Adjusting biaxial strain in the (010) plane to reach a specified mean nearest-neighbour distance in Sc3AlN4 (Pm)

Target: a mean nearest-neighbour distance of 2.0422 Å (tolerance 0.0005 Å) for Sc3AlN4 (Pm), to be reached by adjusting the biaxial strain in the (010) plane. Method PBE, code VASP. No settings other than -3, -2, -1 and 0 % can be run.

Run 1, at -2 %: 2.0501 Å. Too high. To find the direction, a second run follows at -1 %, giving 2.0446 Å. Moving further the same way, to 0 %, gives 2.0425 Å. This is within the tolerance, and the search ends after three runs.